### Finding the pressure at which Cs2Ge2I3Br3 (Pmmm) reaches a target lattice parameter b

We look for the pressure that brings the lattice parameter b of Cs2Ge2I3Br3 (Pmmm) to 5.78 Å (tolerance 0.01 Å), using PBE in GPAW. Runs are possible only at 0, 0.5, 1 and 1.5 GPa.

At 1.5 GPa, the first result is 5.74 Å. The value so far is too low. Since pressure usually shortens the lattice parameters, the next run uses 0.5 GPa. It gives 5.82 Å. By a straight line through the two latest runs, the target falls at about 1.00 GPa. The closest setting, 1 GPa, yields 5.78 Å. With this result inside the tolerance, the search ends. It takes three runs in all.